# The biaxial strain in the (100) plane at which WMoSeS3 (Cm) attains a chosen minimum direct gap

We ask at which biaxial strain in the (100) plane the minimum direct gap of WMoSeS3 (Cm) reaches 1.255 eV, within 0.009 eV, and answer this with PBE+D3(BJ) calculations in VASP 6.6.1. Runs are available at -3, -2, -1 and 0 % and at no other settings.

Beginning at 0 %, we find 1.284 eV. Because the first run was already at a limit of the range and came out too high, the remaining choices all fall on one side. −1 % was next in line and produced 1.239 eV. Between −1 % and 0 %, two neighbouring settings, the result passes through 1.255 eV, yet neither run is within the tolerance. We therefore report −1 % as the closest, at 1.239 eV, and note that linear interpolation gives about −0.6 %.